**Selecting among crystals of space group P3m1 that contain nitrogen by electronic permittivity**

This section looks for one among 16 crystals of space group P3m1 that contain nitrogen with an electronic permittivity of 10.7, within 0.1. Candidates are calculated one at a time with r2SCAN in the unnamed code. The table below lists the band gap of each candidate. These values come from earlier calculations.

```
candidate   band gap (eV)
Al2GaB3N6           4.182
YAlGaN3             1.398
AlInBN3             1.430
TiZnN2              1.347
YGa2BN4             2.064
ZrZnN2              2.484
YAlBN3              1.935
YAl2N3              2.652
ScAl2N3             3.343
AlGa5N6             2.615
ScAl3Ga2N6          3.172
YGa2N3              1.718
YAlInN3             1.996
Al2InN3             1.593
ScAlBN3             3.057
AlGaBN3             3.398
```

Among crystals of space group P3m1 that contain nitrogen, the band gap and the electronic permittivity mostly move in opposite directions. So a larger band gap points to a lower electronic permittivity. This guides the next choice.

The search starts with YAlBN3. It gives 6.3. Since this is too low, TiZnN2 is chosen next. Its band gap, 1.347 eV, is smaller. It gives 10.7. The value is close enough to 10.7. This crystal is therefore the answer.